Selecting among crystals that contain boron by heat capacity at 300 K

We screened 12 crystals that contain boron for a heat capacity at 300 K of 19.59 J/(K·mol of atoms), within 0.30 J/(K·mol of atoms), by calculating one candidate at a time with PBEsol in VASP. Each candidate is listed below together with its known mean atomic mass.

| candidate | mean atomic mass (u) |
|---|---|
| AlB2N3 (P3m1) | 15.10 |
| TaV2B6 (R-3m) | 38.63 |
| GaB3As4 (P-43m) | 50.23 |
| InB3P4 (P-4m2) | 33.89 |
| MgNi3B (Pm-3m) | 42.24 |
| Ga2BSb3 (P3m1) | 85.92 |
| Al5BN6 (P31m) | 19.15 |
| AlBN2 (Cm) | 16.45 |
| VAlB (Cmcm) | 29.58 |
| Sc2ZrB6 (R-3m) | 27.33 |
| TiNb2B6 (R-3m) | 33.17 |
| InBO3 (R-3c) | 34.73 |

Earlier results for crystals that contain boron showed that those with a higher mean atomic mass mostly had a higher heat capacity at 300 K. This trend guided the choice of candidates.

We began with Ga2BSb3, which gave 22.88 J/(K·mol of atoms). As the result was too high, GaB3As4 followed, with a lower mean atomic mass of 50.23 u. It gave 19.48 J/(K·mol of atoms). This value fell within the tolerance, so the crystal was accepted and the search was concluded.